This search addresses the biaxial strain in the (10-10) plane at which Nb2CN (P-3m1) attains a density of 7.74 g/cm³ (tolerance 0.01 g/cm³), using UPET at the PET-OMat-S level. Calculations were restricted to -0.75, 0, +0.75 and +1.5 %.

The first run, at 0 %, gives 7.89 g/cm³.
The value obtained so far was too high. Since stretching a crystal usually lowers its density, the search was moved to +1.5 %, where 7.74 g/cm³ was obtained.
The tolerance is therefore satisfied, and the search was completed after two runs.